Which of 11 crystals of space group P6/mmm that contain zinc has an elastic constant C11 of 95 GPa, within 2 GPa? The elastic constant C11 is calculated with PET-OMAD-S in UPET 0.3.1 for one candidate at a time. The mean nearest-neighbour distance of each candidate is known from earlier calculations:

| candidate | mean nearest-neighbour distance (Å) |
|---|---|
| NaZn2 | 2.7445 |
| ZnBe5 | 2.1852 |
| YZn5 | 2.6286 |
| LiZn2 | 2.5456 |
| SrZn5 | 2.7001 |
| CaZn5 | 2.6563 |
| LaZn5 | 2.6802 |
| SrZn3Cu2 | 2.6376 |
| LaZn3Si2 | 2.6557 |
| Zn2Cd | 2.6773 |
| SrZn2Cu3 | 2.6072 |

For crystals of space group P6/mmm that contain zinc, earlier results indicate that elastic constants C11 mostly fall as mean nearest-neighbour distances rise. Candidates are chosen accordingly.

1. LaZn3Si2 is calculated first: 113 GPa.
2. Too high. Next is NaZn2, with the larger mean nearest-neighbour distance of 2.7445 Å, giving 85 GPa.
3. A straight line through the last two results puts the target at a mean nearest-neighbour distance of about 2.7128 Å. Nearest among those left: SrZn5 (2.7001 Å), giving 95 GPa.

This is the crystal that was sought. The search ends.